The question is at which pressure the volume per atom of Ga2B3As2N3 (Cm) comes to 10.92 Å³, within 0.02 Å³. It was answered by calculations with PBEsol using CP2K. Calculations can be performed only at the following settings: 0, 2, 4 and 6 GPa.

At 2 GPa, the first calculation yielded 10.97 Å³.

Because pressure lowers the volume per atom, a value that is too high indicates on which side the next setting should lie. Accordingly, 6 GPa was tried, with a result of 10.73 Å³.

The results at 2 GPa and 6 GPa bracket the target. At 4 GPa, between them, 10.85 Å³ was obtained.

Between 2 GPa and 4 GPa, two neighbouring settings, the target of 10.92 Å³ is passed, but neither result lies within the tolerance. The nearer one belongs to 2 GPa and amounts to 10.97 Å³. On a straight line between the two, the target would be reached at about 2.8 GPa.

The calculations described above are collected in the table that follows, in the order in which they were made.

```
pressure (GPa)  volume per atom (Å³)
2                              10.97
6                              10.73
4                              10.85
```